## Adjusting biaxial strain in the (010) plane to reach a target in-plane stress in Li2AlGaO4 (C2/m)

This entry records a search for the biaxial strain in the (010) plane at which Li2AlGaO4 (C2/m) has an in-plane stress of -4.440 GPa, to within 0.900 GPa. All runs use PBEsol in VASP. Calculations could be carried out only at the following settings: -3, -1.5, +1.5 and +3 %.

The series began at -3 %, with a result of -10.593 GPa. It is known that more stretching needs more tensile stress. As the present value is too low, the search moved to +1.5 %, which gave 4.460 GPa. The last two results, joined by a straight line, indicate roughly -1.2 %. At -1.5 %, the closest setting, the result was -5.000 GPa. This result falls within the accepted tolerance around the target of -4.440 GPa. No further setting was tested.